## Tuning the density of states near the Fermi level of TiRu (CsCl type) by thickness of a film with (110) faces

The question is at which thickness of a film with (110) faces the density of states near the Fermi level of TiRu (CsCl type) reaches 0.77 states/eV per atom, within 0.01 states/eV per atom. Calculations with PBE in GPAW 26.7.0 answer it. The permitted settings are 6.5, 8.7, 10.9 and 13.1 Å. Runs at other settings are not possible.

The search starts at 13.1 Å. The value there is 0.64 states/eV per atom. The opening run used the extreme setting at one end. Its value lay below the target. The remaining candidates all lie on one side of it. Of these, 10.9 Å comes next. It yields 0.70 states/eV per atom. The direction was right, the step too short. A run at 6.5 Å goes further. The result is 0.77 states/eV per atom. The tolerance is met. The search is complete after three runs.

Every run is listed in the table that follows. The rows keep the order in which the runs were made.

```
thickness (Å),DOS within 0.2 eV of the Fermi level (states/eV per atom)
13.1,0.64
10.9,0.70
6.5,0.77
```